Which of 10 crystals that contain carbon has a Fermi velocity of 7.879 ×10⁵ m/s, within 0.200 ×10⁵ m/s? To answer this, the Fermi velocity of one candidate after another is calculated with LDA in Quantum ESPRESSO 7.5. Structural relaxation was carried out in advance with r2SCAN, and the values were calculated for those structures.

The mean atomic mass of each candidate is known beforehand and appears in the table below.

```
candidate        mean atomic mass (u)
TaNbCN (Pmm2)                      75
TiVCN (R3m)                        31
ZrTaCN (P4/mmm)                    75
TiTaC2 (P4/mmm)                    63
ZrVCN (R3m)                        42
ZrTaC2 (P4/mmm)                    74
HfTaC2 (P4/mmm)                    96
TiCrSiC (R3m)                      35
TiTaCN (R3m)                       64
TiRuCN (R3m)                       44
```

Previous work on crystals that contain carbon indicates that a higher mean atomic mass usually accompanies a higher Fermi velocity. This relation helps decide which candidate to try next.

1. The first candidate is TiVCN, and its Fermi velocity comes out as 4.214 ×10⁵ m/s.
2. Since the last result is too low, TiTaCN is chosen next for its higher mean atomic mass of 64 u. The calculation gives 6.492 ×10⁵ m/s.
3. As the result falls short of the target, we turn to a crystal with a higher mean atomic mass, namely TaNbCN (75 u), which yields 3.645 ×10⁵ m/s.
4. The result for TaNbCN moved away from the target, contrary to the rule of thumb, so the mean atomic mass is evidently not all that counts. The search continues. To raise the value toward the target, we move to a higher mean atomic mass with HfTaC2, whose mean atomic mass is 96 u. Its result is 7.880 ×10⁵ m/s.

That value is close enough to the target of 7.879 ×10⁵ m/s, so this crystal is the one sought.